This section finds, by PBE calculations in PySCF, the strain along [0001] under uniaxial stress at which the minimum direct gap of GaAlAs2 (R3m) comes within 0.010 eV of 0.649 eV. Structures: relaxed with PBEsol prior to the calculations reported here. Calculations are available only at 0, +1.2, +2.4 and +3.6 %.

At 0 %, the calculation yields 0.850 eV. The value from the first run, taken at the outermost setting, was too high. This left one side of the range open, and +1.2 % was tried next, with the result 0.805 eV. Right direction, insufficient step. Continuing to +3.6 % gives 0.653 eV. This is within the tolerance of the target, and the search ends.

Complete list of runs, in order of execution:

| strain (%) | minimum direct gap (eV) |
|---|---|
| 0 | 0.850 |
| 1.2 | 0.805 |
| 3.6 | 0.653 |